A maximum atomic spin moment of 0.86 μB, with a tolerance of 0.10 μB, is to be found among 11 crystals that contain palladium. Each candidate is calculated separately with PBEsol in VASP. Earlier calculations provide density of states near the Fermi level for all candidates, as summarised below.

| candidate | DOS within 0.2 eV of the Fermi level (states/eV per atom) |
|---|---|
| FePd (R-3m) | 0.84 |
| Co2Ni3Pd (P3m1) | 1.22 |
| Fe2CoPd (I4/mmm) | 0.92 |
| MnPd2Ge (Heusler) | 0.50 |
| CoPdPt (P3m1) | 1.05 |
| Fe2Ni2Pd3Pt (Pmm2) | 0.86 |
| Ni2Pd (P6_3/mmc) | 2.00 |
| Co2Pd (CdI2 type) | 0.85 |
| Ni3Pd (Cu3Au type) | 1.63 |
| Co3Pd3Si2 (Pmmm) | 0.95 |
| CoPd (Pmmm) | 0.96 |

Among crystals that contain palladium, maximum atomic spin moment mostly falls as density of states near the Fermi level rises according to earlier results. This trend was used to pick the next candidate.

The search begins with CoPd. Its maximum atomic spin moment comes out as 1.85 μB.

To bring the result down, Co2Ni3Pd was tried, having a higher density of states near the Fermi level of 1.22 states/eV per atom. It gives 1.76 μB.

Too high a value is obtained, so the search moves to a higher density of states near the Fermi level. Ni3Pd, at 1.63 states/eV per atom, gives 0.70 μB.

The search is concluded without a match. Based on the results so far and the selection rule used, the sought crystal should have a density of states near the Fermi level between 1.22 states/eV per atom and 1.63 states/eV per atom, but none of the untried candidates falls in that range. The closest result, 0.70 μB, was obtained for Ni3Pd.